## Strain along [001] under uniaxial stress needed for a given transverse strain in RbKNb2O6 (P4/mmm)

At what strain along [001] under uniaxial stress does the transverse strain of RbKNb2O6 (P4/mmm) come to -0.119 %, within a tolerance of 0.030 %? Calculations with SevenNet-l3i5 in SevenNet are used to find out. For this question the available runs cover -1.6, -0.8, +0.8 and +1.6 % only.

The search begins at -0.8 %, where the result is 0.134 %.

So far the result is too high. It is known that a crystal that is stretched in one direction usually shrinks across it, so +0.8 % is the natural next step, and it gives -0.130 %. This meets the target of -0.119 % within the tolerance, and the search is complete.